Finding the biaxial strain in the (0001) plane that gives ReTeS (R3m) the wanted Fermi velocity

At which biaxial strain in the (0001) plane does the Fermi velocity of ReTeS (R3m) reach 3.161 ×10⁵ m/s, within 0.020 ×10⁵ m/s? We answer this with r2SCAN+D3(BJ) calculations in VASP. We can run the calculations only at -1, 0, +1 and +2 %.

The first run, at 0 %, gives 3.094 ×10⁵ m/s. This is too low, and one run does not show which way to go, so we try +2 % next. It gives 2.569 ×10⁵ m/s. We move away from the target, so the next run goes the other way, to -1 %, and yields 3.148 ×10⁵ m/s. That is close enough to the target of 3.161 ×10⁵ m/s, and the search ends.